This search looks for the pressure at which the lattice parameter c of Zr2HfNb2N5 (I4mm) equals 22.24 Å, to within 0.02 Å. All runs are done with PBEsol in VASP 6.6.1. The available settings are 0, 5, 10 and 20 GPa, and no others can be run.

The first setting is 0 GPa, and it gives 22.41 Å. The current result is too high, and pressure usually shortens the lattice parameters. The search therefore continues with 10 GPa, which gives 22.16 Å.

By a linear estimate from the last two runs, the target lies at about 6.8 GPa. The next run uses the nearest setting, 5 GPa, and gives 22.28 Å. The target of 22.24 Å lies between the results for 5 GPa and 10 GPa, which are neighbouring settings. Neither result is within the tolerance. The closer one is 5 GPa, with 22.28 Å. A straight line between the two results reaches the target at about 6.7 GPa.

The table below lists every run described above, in the order in which it was made.

| pressure (GPa) | c (Å) |
|---|---|
| 0 | 22.41 |
| 10 | 22.16 |
| 5 | 22.28 |